### Finding the biaxial strain in the (11-20) plane at which Al5GaN6 (P31m) reaches a target in-plane stress

At which biaxial strain in the (11-20) plane does the in-plane stress of Al5GaN6 (P31m) reach -8.2 GPa, within 0.8 GPa? This question is answered by calculations with SevenNet-l3i5 in SevenNet. Only the settings -2, -1, +1 and +2 % can be used in the calculations.

The first run, at +2 %, gives 7.3 GPa. It is known that more stretching needs more tensile stress. With the present value too high, the search therefore continues with +1 %, and the result is 3.7 GPa.

The last two runs suggest, by a linear estimate, a setting of about -2.3 %. The closest one available is -2 %, and it yields -7.8 GPa. The result falls within the tolerance, and the search stops after three runs.